### SiGe2Pb (P3m1): locating a target mean nearest-neighbour distance as a function of strain along [1-100] under uniaxial stress

This search addresses the strain along [1-100] under uniaxial stress at which SiGe2Pb (P3m1) attains a mean nearest-neighbour distance of 2.5015 Å (tolerance 0.0006 Å), using MACE at the MACE-MPA-0 level. The accessible settings were limited to -2.4, -1.6, -0.8 and 0 %, and no intermediate values were considered.

The search is started at 0 %, where 2.5102 Å is obtained.
The current value was too high. Given that stretching a crystal usually moves its atoms apart, a run at -0.8 % was carried out, and 2.5067 Å was found.
Proceeding further in the same direction, a calculation at -2.4 % is performed and gives 2.5003 Å.
With the target enclosed by the results at -2.4 % and -0.8 %, the next calculation is made at -1.6 %, between the two, and gives 2.5035 Å.
No setting meets the tolerance. The neighbouring settings -2.4 % and -1.6 % give results either side of the target of 2.5015 Å, but neither lies close enough. The nearer is -2.4 %, with 2.5003 Å, and a straight line between the two results reaches 2.5015 Å at about -2.10 %.